The biaxial strain in the (0001) plane required for a prescribed minimum direct gap in ScInN2 (P3m1)

This search targets a minimum direct gap of 2.50 eV (within 0.01 eV) for ScInN2 (P3m1) by varying the biaxial strain in the (0001) plane. All runs use HSE06 in VASP 6.6.1. The structures used here had been relaxed beforehand with PBEsol, a different method. I could only run calculations at 0, +1.2, +2.4 and +3.6 %, so the answer is restricted to these settings.

I begin at +3.6 %, where I find 1.91 eV.

My first result, obtained at one limit of the settings, was below the target. With only one direction left to explore, I ran +1.2 % next and obtained 2.50 eV.

This is close enough to 2.50 eV to meet the tolerance, and I stopped there.